The aim is a density of 5.174 g/cm³ (tolerance 0.009 g/cm³) for HfTi3O8 (Cm), to be reached by adjusting the biaxial strain in the (001) plane. All runs are carried out with UPET at the PET-MAD-S 1.6+D3(BJ) level. Only the settings -3.6, -2.4, -1.2 and 0 % can be used for runs.

The first run, at 0 %, gives 4.988 g/cm³.

The current value being too low, the next setting is taken on the side indicated by the fact that stretching a crystal usually lowers its density. At -1.2 %, 5.063 g/cm³ is found.

The direction is correct, but a larger step is needed. At -3.6 %, a value of 5.177 g/cm³ is found.

With this result inside the tolerance, the search is complete after three runs.

In the table below, each run is given in the order in which it was performed.

```
strain (%),density (g/cm³)
0,4.988
-1.2,5.063
-3.6,5.177
```